### Maximum gap near the Fermi level among silicon-doped crystals

Out of 10 silicon-doped crystals, we want the one with a maximum gap near the Fermi level of 2.56 eV, within 0.09 eV. Calculations use PBEsol in VASP and treat one candidate at a time. From earlier calculations we have the following values of distance to the site's neighbours for the candidates.

```
candidate    crystal structure                                                             defect  mean distance to neighbours (Å)
ScAl2InN4                  I-4  Si-doped, −1% biaxial strain in the (001) plane, cell of 32 atoms                            1.822
BiSbTe3                      –                                  Si-doped, sheet, cell of 30 atoms                            2.822
LiMgP             half-Heusler                                         Si-doped, cell of 48 atoms                            2.616
AlB2N3                   I-4m2                                         Si-doped, cell of 30 atoms                            1.751
LiZnSb            half-Heusler                                         Si-doped, cell of 24 atoms                            2.539
Al2Ga2SbAs3              P-4m2                                         Si-doped, cell of 32 atoms                            2.450
BeTe               zinc blende                                         Si-doped, cell of 54 atoms                            2.716
BSb                          –                                  Si-doped, sheet, cell of 32 atoms                            2.567
Al2GaAsP2                 Imm2                                         Si-doped, cell of 30 atoms                            2.328
AlGaIn2O6                   R3                                         Si-doped, cell of 40 atoms                            1.835
```

Previous results for silicon-doped crystals indicate that the maximum gap near the Fermi level is mostly smaller when the distance to the site's neighbours is larger. That helps us choose among the candidates.

Starting with Si-doped LiMgP, we find a maximum gap near the Fermi level of 1.12 eV. As the value falls short of the target, the next candidate is chosen with a smaller distance to the site's neighbours. This is Si-doped AlGaIn2O6 (1.835 Å), which yields 1.92 eV. With the value too low, the next choice is Si-doped AlB2N3, which has a smaller distance to the site's neighbours of 1.751 Å and gives 3.01 eV. Drawing a straight line through the last two results, we expect the target at a distance to the site's neighbours of roughly 1.786 Å. We take Si-doped ScAl2InN4 (1.822 Å) and obtain 2.61 eV. This is the crystal that meets the target of 2.56 eV, so the search is complete.